Which of 15 single layers has an effective electron mass of 0.64 mₑ within 0.02 mₑ is determined by r2SCAN+rVV10 calculations in VASP, one candidate at a time.

Earlier calculations provide the band gaps below for the candidates.

| candidate | band gap (eV) |
|---|---|
| W2TeS3 | 1.713 |
| SnSeS | 1.297 |
| GeSnS3 | 2.228 |
| AlGa2In3Te2Se4 | 1.787 |
| MoTe2 | 1.169 |
| MoTeSe | 1.381 |
| Bi3SbTe5Se | 1.120 |
| MoSe2 | 1.568 |
| SnSe2 | 1.097 |
| Al3In3Te2Se4 | 1.921 |
| NiIClO8 | 2.141 |
| B2O3 | 6.282 |
| NiH2O2 | 1.776 |
| Sb4Te3Se3 | 0.406 |
| WMoSe4 | 1.594 |

Earlier results for single layers show that those with a larger band gap mostly have a larger effective electron mass, which guides the choice. We start with MoTe2, which gives 0.52 mₑ. The value is below the target. A candidate with a larger band gap, NiIClO8 at 2.141 eV, gives 0.65 mₑ. With the target of 0.64 mₑ met within tolerance, this crystal ends the search. In total, two runs were made.